The question addressed was at what biaxial strain in the (001) plane the volume per atom of K2MnF4 (I4/mmm) would be 16.28 Å³, with a tolerance of 0.02 Å³. It was answered by a series of PBEsol calculations in the unnamed plane-wave code. Runs were possible only at the following settings: -1, -0.5, 0, +0.5 and +1 %.

The initial setting was 0 %, for which 16.19 Å³ was obtained. The current value was too low, and because stretching a crystal usually gives it more volume, the search turned to the side this implied. At +1 % the result was 16.39 Å³. A straight line through the last two results reached the target at about +0.45 %. The nearest available setting was +0.5 %, which gave 16.29 Å³. This met the target of 16.28 Å³ within the tolerance, and no further runs were made.